Solution: choosing one of the crystals that contain lead by its mean nearest-neighbour distance

The task is to pick from 15 crystals that contain lead one whose mean nearest-neighbour distance is 2.9764 Å, to within 0.0500 Å. I run PET-MAD-S 1.6 calculations in UPET for one candidate after another.

Known in advance is the mean atomic mass of each candidate, as follows.

| candidate | structure | mean atomic mass (u) |
|---|---|---|
| SnPb3F8 | Pm-3m | 74.36 |
| Cs2SnPbBr6 | Fm-3m | 107.12 |
| BaTi2PbS6 | P4/mmm | 63.26 |
| Si3Ge2PbC2 | Cm | 57.59 |
| GePb2C | Pmn2_1 | 124.76 |
| PbAs2O6 | P-31m | 50.34 |
| CdSnPbTe3 | P3m1 | 136.85 |
| Pb8Se5S3 | C2/m | 134.29 |
| Si3Ge4Pb | P-43m | 72.75 |
| Hg2PbSeS2 | P3m1 | 125.25 |
| Cs2PbClF6 | Fm-3m | 62.25 |
| PdPtPbSb | P3m1 | 157.62 |
| Cd3Pb3Te4Se2 | P3m1 | 135.60 |
| Mg2Pb | antifluorite | 85.27 |
| Si3Pb3N8 | R-3m | 58.42 |

Earlier results for crystals that contain lead show that those with a higher mean atomic mass mostly have a larger mean nearest-neighbour distance. I use this to choose the next candidate.

I start with Cs2SnPbBr6, whose mean nearest-neighbour distance comes out as 3.1687 Å.

The result is above the target. Next I try Mg2Pb, whose mean atomic mass is lower (85.27 u), and obtain 2.9620 Å.

With this I have found the crystal for the target of 2.9764 Å after two runs.